**Matching a wanted longitudinal speed of sound within a set of crystals of three elements**

Here we have 11 crystals of three elements. We want one whose longitudinal speed of sound is 11.5 km/s, give or take 0.1 km/s. The runs use PET-OMat-S+D3(BJ) in UPET, one candidate at a time.

The table shows the volume per atom for each candidate. These values come from earlier calculations.

```
candidate             volume per atom (Å³)
Al3SbAs2 (C222_1)                     24.7
BiSb7Te12 (R3m)                       32.2
MgPbN2 (R-3m)                         12.4
HfVO4 (P2_1)                          10.4
Cd5TeSe4 (I-4m2)                      29.8
Cs2SnBr6 (Fm-3m)                      36.2
LiInC (half-Heusler)                  12.8
AlBN2 (P3m1)                           8.2
Au3SbS3 (R3c)                         21.4
Mg6TeS5 (C2)                          23.7
TaV3O10 (P1)                          10.9
```

We choose the next candidate with a rule from earlier results. For crystals of three elements, the longitudinal speed of sound is mostly lower when the volume per atom is larger.

1. First we calculate Cs2SnBr6. Its longitudinal speed of sound is 2.1 km/s.
2. The value is below the target. Next comes AlBN2, whose volume per atom is smaller at 8.2 Å³. The result is 11.5 km/s.

So this is the crystal we were looking for.